Matching a target bulk modulus within crystals that contain scandium

The question is which of 12 crystals that contain scandium reaches a bulk modulus of 73.42 GPa, within 6.00 GPa. Each candidate is calculated in turn, with LDA in SIESTA. Known values of formation energy from earlier calculations are given in the table for each candidate.

```json
[
  {"candidate": "ScInSe3 (P6_3/mmc)", "formation energy (eV/atom)": -1.009},
  {"candidate": "Sc3Hf (P-6m2)", "formation energy (eV/atom)": 0.012},
  {"candidate": "LiScS2 (P-6m2)", "formation energy (eV/atom)": -1.817},
  {"candidate": "Sc2Te2Se (R-3m)", "formation energy (eV/atom)": -1.413},
  {"candidate": "Sc2AlN3 (P-3m1)", "formation energy (eV/atom)": -2.276},
  {"candidate": "YScN2 (P4/mmm)", "formation energy (eV/atom)": -2.394},
  {"candidate": "MgScS2I (I-4m2)", "formation energy (eV/atom)": -1.668},
  {"candidate": "BaSrScTaO6 (F-43m)", "formation energy (eV/atom)": -3.728},
  {"candidate": "YSc2InN4 (P4/mmm)", "formation energy (eV/atom)": -1.839},
  {"candidate": "ScRu (CsCl type)", "formation energy (eV/atom)": -0.562},
  {"candidate": "YSc2GaN4 (P4/mmm)", "formation energy (eV/atom)": -1.904},
  {"candidate": "Sc2Te3 (R-3m)", "formation energy (eV/atom)": -1.236}
]
```

Among crystals that contain scandium, a higher formation energy mostly goes with a lower bulk modulus, according to earlier results. We use this to choose the next candidate.

First candidate: MgScS2I. Its bulk modulus comes out at 59.53 GPa. Below the target. Next candidate: YSc2InN4, with a lower formation energy of −1.839 eV/atom. Result: 198.05 GPa. The last result is too high, so the search moves to a higher formation energy. LiScS2 (−1.817 eV/atom) gives 67.97 GPa. It matches 73.42 GPa within the tolerance. The search ends with this crystal.